Which of the 10 crystals that contain gallium has a lattice thermal conductivity at 300 K within 2.00 W/(m K) of 12.25 W/(m K)? I calculated the candidates in turn with PET-OMat-S, using UPET 0.3.1.

Listed here is the Debye temperature of each candidate, as obtained in earlier calculations.

| candidate | structure | elastic Debye temperature (K) |
|---|---|---|
| AlGa2Sb2As | Imm2 | 277.7 |
| Ga3InSb2As2 | P3m1 | 250.9 |
| GaB3P4 | P-43m | 733.6 |
| ScGaIn2O6 | P-6m2 | 478.6 |
| AlGaIn2O6 | P-6m2 | 535.0 |
| Al3GaIn2N6 | P3m1 | 587.9 |
| GaIn2P3 | I-4m2 | 322.7 |
| Ga2In2Sb3As | Pmm2 | 216.0 |
| Ga2InAs3 | Imm2 | 274.9 |
| GaAlSb2 | Pmn2_1 | 259.4 |

Among crystals that contain gallium, a higher Debye temperature has generally gone together with a higher lattice thermal conductivity at 300 K in earlier results. The selection here is guided accordingly. For the first candidate, GaB3P4, the lattice thermal conductivity at 300 K comes out as 78.29 W/(m K). That is too high, so the next candidate should have a lower Debye temperature: Ga3InSb2As2, at 250.9 K. It gave 13.60 W/(m K). This crystal is therefore the one that was sought.